We search for the pressure that brings the product of resistivity and mean free path of Ag (fcc) to 8.31 ×10⁻¹⁶ Ω m², allowing 0.02 ×10⁻¹⁶ Ω m², using PBE in VASP 6.6.1. Calculations can be done at 0, 2.5, 5 and 7.5 GPa only, which sets the resolution of the answer.

At 0 GPa, the first result is 8.67 ×10⁻¹⁶ Ω m². Run one was made at the edge of the available settings. Its value was too high, which leaves settings on one side only. Setting 5 GPa comes next and gives 8.42 ×10⁻¹⁶ Ω m². A linear estimate from the last two runs puts the target near 7.2 GPa. We run at 7.5 GPa, the closest available setting, and obtain 8.31 ×10⁻¹⁶ Ω m². The result is close enough to 8.31 ×10⁻¹⁶ Ω m², and no further runs are needed.